Among 12 films with (111) faces, we look for a work function of 4.7 eV within 0.1 eV, computing each candidate with PBE in Quantum ESPRESSO. Earlier calculations give the mean nearest-neighbour distance for every candidate, as the following table shows.

| candidate | crystal structure | film | mean nearest-neighbour distance (Å) |
|---|---|---|---|
| PdPt3(111) | Cu3Au type | 11.4 Å | 2.78 |
| La9Al2In(111) | – | 9 Å, Al at the surface | 3.38 |
| NbMo6(111) | – | 13 Å, Nb at the surface | 2.64 |
| GaFe3(111) | Cu3Au type | 6.3 Å | 2.53 |
| In2Pt(111) | antifluorite | 3.7 Å | 2.76 |
| NiPt3(111) | Cu3Au type | 9.0 Å | 2.70 |
| InMo6(111) | – | 13 Å, In at the surface | 2.67 |
| La3Ga(111) | Cu3Au type | 14.3 Å | 3.32 |
| Zr2Ir3Ru3(111) | – | 9 Å, Ru at the surface | 2.73 |
| CuRh(111) | – | 9 Å, Cu at the surface | 2.63 |
| Ti2In5(111) | – | 8 Å, Ti at the surface | 2.98 |
| Ni(111) | fcc | 6.1 Å | 2.46 |

Among films with (111) faces, a larger mean nearest-neighbour distance has mostly gone together with a smaller work function in earlier results, and the search makes use of this.

For Zr2Ir3Ru3(111), the first candidate, we obtain a work function of 4.4 eV.

Since the result is too low, we go to a smaller mean nearest-neighbour distance: CuRh(111), at 2.63 Å, gives 4.7 eV.

This crystal matches the target of 4.7 eV, and the search stops after two runs.